**Finding the biaxial strain in the (001) plane that gives TaRu (P4/mmm) a desired volume per atom**

The question addressed here is at which biaxial strain in the (001) plane the volume per atom of TaRu (P4/mmm) reaches 15.39 Å³, within 0.02 Å³, and it is answered by LDA calculations in Quantum ESPRESSO. Calculations are available only at -2, -1, 0, +1 and +2 %, so the answer can be given only in terms of these settings.

Starting at 0 %, the first run returns 15.18 Å³. The present value is too low. Given that stretching a crystal usually gives it more volume, the appropriate step is towards +1 %, and the run at that setting returned 15.30 Å³.

The last two runs, joined by a straight line, suggest that the target lies at about +1.7 %. The next run therefore uses +2 %, the nearest setting available, and gives 15.39 Å³. The result is thus within the tolerance, which concludes the search after three runs.